## Searching crystals that contain sulfur for a wanted density

The question is which of 11 crystals that contain sulfur has a density of 3.76 g/cm³, to within 0.10 g/cm³. To answer it, we calculate the density candidate by candidate, using PBE in the unnamed code. Here is the mean atomic mass of each candidate, which is already known:

| candidate | mean atomic mass (u) |
|---|---|
| PbS (rock salt) | 119.6 |
| PbTeS4 (Amm2) | 77.2 |
| Li2BeS3 (P-3m1) | 19.8 |
| Be2CdS (Fmmm) | 40.6 |
| PbS (Imm2) | 119.6 |
| LiSiS3 (P6_3/mmc) | 26.2 |
| Be7S (P-6m2) | 11.9 |
| In2SiS5 (Cmcm) | 52.3 |
| TiS2 (P6_3/mmc) | 37.3 |
| ZrHfS3 (Immm) | 73.2 |
| ZrS2 (P6/mmm) | 51.8 |

Earlier results tell us something useful about crystals that contain sulfur: when the mean atomic mass is higher, the density is mostly higher as well. This guides which candidate we pick. We begin with Li2BeS3, and the result is 2.30 g/cm³. That is too low, so next we try a crystal with a higher mean atomic mass: ZrS2, whose mean atomic mass is 51.8 u. It gives 3.74 g/cm³. We have found our crystal, so the search is finished.